The aim is to find the thickness of a film with (001) faces that brings the minimum direct gap of BaMoS4 (I4_1/a) to 2.39 eV, to within 0.03 eV. Calculations use HSE06@PBE in GPAW. Structural relaxation was done separately, with r2SCAN. The available settings are 4.1, 8.1, 12.2 and 16.2 Å, and runs are limited to these.

The first run, at 12.2 Å, gives 2.25 eV. That is too low, and one run does not show which way to go, so a second run follows at 4.1 Å. It gives 2.87 eV. The results at 4.1 Å and 12.2 Å enclose the target, so 8.1 Å comes next and yields 2.40 eV. Since this falls within the tolerance, no further run is needed.